On the pressure required for a given density in Cd4SiSnO8 (P2/m)

The question addressed here is what pressure gives Cd4SiSnO8 (P2/m) a density of 7.047 g/cm³, allowing a deviation of 0.010 g/cm³. It is answered by calculations with optB88-vdW in SIESTA. Results can be obtained at 0, 1.5, 3, 4.5 and 6 GPa, but not at intermediate or further settings.

At 0 GPa, the initial calculation yields 6.975 g/cm³.

So far the value is too low. It is known that pressure raises the density. The search therefore continues with 1.5 GPa, and the result is 7.046 g/cm³.

This value meets the target within the tolerance, and the search is therefore complete.